Tuning the lattice parameter b of Ga6SbAs3P2 (Cm) by share of Ga replaced by Al

To establish the share of Ga replaced by Al at which the lattice parameter b of Ga6SbAs3P2 (Cm) equaled 4.03 Å to within 0.01 Å, a series of GFN1-xTB calculations was run in tblite 0.8.0. Only the settings 0, 33.3, 50, 83.3 and 100 % were available for the calculations.

At 100 %, the initial run resulted in 3.94 Å. An extreme setting was used first, and its result was too low. This left settings on one side only. Of these, 83.3 % was calculated next, with a result of 3.96 Å.

A straight line through the last two runs reached the target at about 25 %. The nearest available setting, 33.3 %, gave 4.03 Å. With this value within the tolerance, the search ended.